Calculations with PBE in VASP were used to find the strain along [100] under uniaxial stress at which Pt2SiGe (Pmc2_1) has a volume per atom of 16.22 Å³, within 0.01 Å³. Calculations are available only at -0.75, 0, +0.75 and +1.5 %.

We started at 0 % and obtained 16.16 Å³.

So far the result is too low. It is known that stretching a crystal usually gives it more volume. The search therefore moves to +1.5 %. There the value is 16.22 Å³. This run, at +1.5 %, gave 16.22 Å³ and met the target. In total, the search took two runs.